Tuning the maximum atomic spin moment of VNi2Pd3Si3 (Amm2) by share of Si replaced by Ge

Aim: find the share of Si replaced by Ge at which VNi2Pd3Si3 (Amm2) has a maximum atomic spin moment of 1.003 μB, within 0.002 μB. The runs use PBEsol in VASP. Runs can only be done at 0, 33.3, 66.7 and 100 %. Nothing in between is available.

The first run, at 100 %, gives 1.074 μB. As the opening run used the end-most setting and the result was too high, the search can only go one way from here. 33.3 % gave 0.997 μB. Since the results at 33.3 % and 100 % bracket the target, we try 66.7 %, which lies between them, and get 1.002 μB. That is within the tolerance of the target, so the search stops here after three runs. For the record, interpolation gives about 67.2 % as the setting for exactly 1.003 μB.